Target: an in-plane stress of 1.3 GPa ± 0.1 GPa for Si3Sn2 (Imm2). Setting varied: biaxial strain in the (100) plane. Method: GFN1-xTB, run in tblite. The accessible settings are limited to -1, -0.5, +0.5 and +1 %.

Starting at -0.5 %, the result is -0.6 GPa. +0.5 % is chosen next, because the value is too low and more stretching needs more tensile stress. It gives 0.6 GPa. A straight line through the last two runs reaches the target at about +1.08 %. The nearest available setting is +1 %, which gives 1.3 GPa. The target 1.3 GPa is met within the tolerance, and the search ends.